To find the pressure at which the Fermi velocity of SiSn (I-4m2) is 12.357 ×10⁵ m/s, within 0.020 ×10⁵ m/s, I ran a series of calculations with LDA in FLEUR. The geometries come from an earlier relaxation with r2SCAN, not from these calculations. The settings open to us are 0, 2, 4 and 6 GPa, and no other values can be run.

The first run, at 4 GPa, gave 12.506 ×10⁵ m/s. It was too high, and without a second point I had no idea which way to go, so I ran 0 GPa as well, giving 12.163 ×10⁵ m/s. The last two runs, joined by a straight line, point to about 2.3 GPa. I ran the nearest setting available, 2 GPa, which came out at 12.352 ×10⁵ m/s. This run, at 2 GPa, gave 12.352 ×10⁵ m/s, which is close enough to 12.357 ×10⁵ m/s, and so three runs were enough.